Using VASP 6.6.1 with PBEsol, we search for the biaxial strain in the (0001) plane at which the maximum zone-centre phonon frequency without LO shift of YAlO3 (R-3c) equals 734.7 cm⁻¹ within 2.0 cm⁻¹. Calculations can only be run at the following settings: 0, +0.75, +1.5 and +2.25 %.

The first calculation is made at 0 % and gives 763.4 cm⁻¹. At the extreme setting the value is too high. With no setting further out to try, the search has to continue on the opposite side, and +0.75 % is the next candidate. Its result is 748.8 cm⁻¹. A linear estimate from the last two runs puts the target at about +1.47 %. The nearest setting we can use is +1.5 %, giving 734.4 cm⁻¹. This result is close enough to the target, so no further runs are needed.